Selection by band gap within crystals of four elements

Which of 12 crystals of four elements has a band gap of 5.6 eV, to within 0.2 eV? To answer this, candidates are calculated one after another with HSE06@PBE, using GPAW. Structural relaxation had been carried out in advance with PBE, and the resulting geometries were used as given.

The mean atomic mass of each candidate is already known and is listed in the following table.

| candidate | mean atomic mass (u) |
|---|---|
| Cs2Ge2I3Cl3 (P-4m2) | 89.8 |
| MgSi2GeO7 (C2) | 24.1 |
| BeCd2Se2S (Imm2) | 70.6 |
| Na3LiBrCl3 (Imm2) | 32.8 |
| AlIn2As2P (Cm) | 72.9 |
| Al3Ga3As2P4 (Pmm2) | 47.0 |
| CaZrSeC (P3m1) | 55.6 |
| CsLiSO4 (P6_3) | 33.7 |
| Al3GaP2N2 (Pm) | 30.1 |
| K2NaGaAs2 (Ibam) | 53.5 |
| ZnCdTeSe (Pmm2) | 96.1 |
| CdPbSeS (Cm) | 107.7 |

Among crystals of four elements, earlier results indicate that a higher mean atomic mass mostly goes with a smaller band gap. The selection of candidates is guided accordingly. The search started from CdPbSeS, for which the calculated band gap is 1.9 eV. The result lies below the target. Accordingly, K2NaGaAs2 was selected, whose mean atomic mass of 53.5 u is lower. Its calculation yielded 1.4 eV. For K2NaGaAs2, the rule of thumb did not hold: the result moved away from the target. Evidently more than the mean atomic mass is involved, and the search proceeds. Because the result is too low, a candidate with a lower mean atomic mass followed, namely Al3GaP2N2 with 30.1 u. The calculated value is 1.5 eV. As the value is too low, the search moved to a lower mean atomic mass, taking MgSi2GeO7 (24.1 u). The outcome was 5.6 eV. This crystal meets the requirement, and the search is accordingly closed.